Among 13 crystals of space group C2/m, a crystal with a minimum direct gap of 1.43 eV, within 0.08 eV, is sought. Candidates are calculated one after the other with PBE in the unnamed code. For each candidate, the mean nearest-neighbour distance has been determined in earlier calculations. These values are collected in the table below.

| candidate | mean nearest-neighbour distance (Å) |
|---|---|
| GeO2 | 1.82 |
| Y2Sc3InN6 | 2.28 |
| CdSn2O3 | 2.19 |
| KZr2BiO6 | 2.11 |
| NaLi2Bi3S6 | 2.78 |
| HfSn3O8 | 2.09 |
| NaBiO2 | 2.20 |
| Si3Ge2 | 2.39 |
| ZrO2 | 2.01 |
| HfTiZn2O6 | 1.96 |
| In2Si2O7 | 1.73 |
| KTi2BiO6 | 1.99 |
| Sc4AlInN6 | 2.19 |

Earlier results for crystals of space group C2/m show that those with a larger mean nearest-neighbour distance mostly have a smaller minimum direct gap. This trend is used to guide the choice of candidates.

1. A first calculation was made for HfTiZn2O6, giving 2.54 eV.
2. That is too high, so the next candidate should have a larger mean nearest-neighbour distance: Y2Sc3InN6, with a mean nearest-neighbour distance of 2.28 Å. It gives 1.39 eV.

The result matches the target, 1.43 eV, and this crystal is accepted. The search is completed after two runs.